**Target volume per atom of Ga2PN (Cm): scan over strain along [001] under uniaxial stress**

The aim was to find the strain along [001] under uniaxial stress at which the volume per atom of Ga2PN (Cm) reached 15.44 Å³, within 0.01 Å³. This was answered with PET-OMAD-S calculations in UPET 0.3.1. No runs were possible between or beyond the listed settings, which were 0, +0.5, +1 and +1.5 %.

The search began at 0 %, which gave 15.36 Å³. So far the value had been too low. It is known that stretching a crystal usually gives it more volume. On that basis +0.5 % was chosen next, and it gave 15.40 Å³. From the last two runs, a linear estimate pointed to about +1.00 %. At +1 %, the nearest setting available, the result was 15.44 Å³. The value lay within the tolerance, which ended the search.

All runs described above are listed below in the order in which they were made.

| strain (%) | volume per atom (Å³) |
|---|---|
| 0 | 15.36 |
| 0.5 | 15.40 |
| 1 | 15.44 |